The task is to find, among 10 crystals that contain carbon, a crystal whose maximum zone-centre phonon frequency without LO shift is 635 cm⁻¹ to within 10 cm⁻¹. I run PET-OMat-S calculations in UPET for one candidate after another. I start from the mean nearest-neighbour distance of each candidate, known from earlier calculations:

| candidate | structure | mean nearest-neighbour distance (Å) |
|---|---|---|
| Zr4Sn2CN | P-3m1 | 2.496 |
| ScRe5Sn2C2 | I4/mmm | 2.263 |
| Ge3C5 | P-43m | 1.779 |
| GePb6C | Cm | 2.600 |
| Cr4AlGeC2 | P-6m2 | 2.136 |
| TaNbC | P3m1 | 2.194 |
| ScVInC | P-6m2 | 2.364 |
| Si3Pb5C4 | Pm | 2.087 |
| GeSnPbC | Pmm2 | 2.393 |
| Si3GeC2 | C222_1 | 2.004 |

For crystals that contain carbon, earlier results suggest that the maximum zone-centre phonon frequency without LO shift is mostly lower where the mean nearest-neighbour distance is larger. I let this guide the search.

For Si3GeC2, the first crystal I calculate, the result is 710 cm⁻¹. The result lies above the target. Next I take Si3Pb5C4, with a larger mean nearest-neighbour distance of 2.087 Å, and obtain 1671 cm⁻¹. With Si3Pb5C4 the value moved the wrong way, which shows that the mean nearest-neighbour distance is not the only thing that matters. The search goes on. Since the value is too high, I choose a crystal with a larger mean nearest-neighbour distance, namely GePb6C at 2.600 Å. Its result is 626 cm⁻¹. So this is the crystal the search was after, and I stop here.